**Pressure required for a target density of AlGa3O6 (Cm)**

At which pressure does the density of AlGa3O6 (Cm) reach 5.361 g/cm³, within 0.010 g/cm³? Calculations with PBE in VASP answer this. Runs can be performed at 0, 2.5, 5, 7.5 and 10 GPa and at no other setting.

At 7.5 GPa, the first result is 5.432 g/cm³. The current value is too high. It is known that pressure raises the density, so the search moves to 5 GPa and obtains 5.359 g/cm³. At 5 GPa, 5.359 g/cm³ meets the target of 5.361 g/cm³, after two runs. Between the runs, interpolation gives 5.361 g/cm³ at about 5.07 GPa.